Goal: among 14 crystals that contain germanium, find one with a minimum direct gap of 4.056 eV (tolerance 0.200 eV). Each candidate is calculated separately in GPAW at the HSE06@PBE level. Structures used here were first relaxed at the PBEsol level. Known mean atomic masses of the candidates:

| candidate | structure | mean atomic mass (u) |
|---|---|---|
| ZrGeO3 | Pnma | 42.4 |
| SiGe2Sn | I-42d | 73.0 |
| BaGeP2O8 | C2/m | 33.3 |
| ZrHfGe2O8 | I-4m2 | 45.2 |
| In2GeSnO6 | R3 | 51.7 |
| GeC | Pnnm | 42.3 |
| Ge3Sn3N8 | R-3m | 49.0 |
| ZrGeO3 | Amm2 | 42.4 |
| Mg2SiGeN4 | Pc | 25.7 |
| Si3Ge4Sn | I-42m | 61.7 |
| Cd4Si2GeSnN8 | P1 | 50.6 |
| Si3Ge3N8 | Cc | 29.6 |
| TaGe2BiO6 | Amm2 | 63.1 |
| Hf3GeO8 | R3m | 61.3 |

Among crystals that contain germanium, a higher mean atomic mass mostly goes with a smaller minimum direct gap, according to earlier results. The choice follows this.

Starting with Hf3GeO8, the minimum direct gap comes out at 6.088 eV.

To bring the value down, SiGe2Sn is chosen (mean atomic mass 73.0 u, higher). Result: 1.029 eV.

Drawing a straight line through the two latest points gives a mean atomic mass of roughly 66.0 u. TaGe2BiO6, with 63.1 u, is nearest and yields 3.908 eV.

Match found. The search ends with this crystal.